Candidates are drawn from 11 crystals that contain niobium, and for each in turn the maximum zone-centre phonon frequency without LO shift is calculated with PET-OMat-S in UPET 0.3.1. The aim is a value of 359.5 cm⁻¹, within 10.0 cm⁻¹.

The mean nearest-neighbour distance of each candidate is known from earlier calculations and is listed below.

| candidate | mean nearest-neighbour distance (Å) |
|---|---|
| Ba2NbAlO6 (P4/mmm) | 2.16 |
| TaNbAl4Co6 (Pmm2) | 2.54 |
| TiNb2MoN4 (P3m1) | 2.19 |
| Hf2NbVO8 (Pmm2) | 2.03 |
| TaNbCN (P6_3mc) | 2.20 |
| NbMo5N6 (C2/m) | 2.17 |
| TiNbAl2Cu4 (P4/mmm) | 2.61 |
| Nb3Al8 (C2/m) | 2.73 |
| Zr2NbRu3Si3 (Amm2) | 2.56 |
| HfNb3O8 (C222) | 2.05 |
| Ti3Ta2NbC6 (C2/m) | 2.19 |

Among crystals that contain niobium, a larger mean nearest-neighbour distance has mostly gone with a lower maximum zone-centre phonon frequency without LO shift in earlier results, and the choice is guided by this. Starting with TiNbAl2Cu4, one obtains 310.6 cm⁻¹. The result falls short of the target. The next candidate is therefore TaNbAl4Co6, whose mean nearest-neighbour distance is smaller at 2.54 Å, and it yields 353.3 cm⁻¹. With the target of 359.5 cm⁻¹ met within the tolerance, the search ends here, after two runs, with this crystal.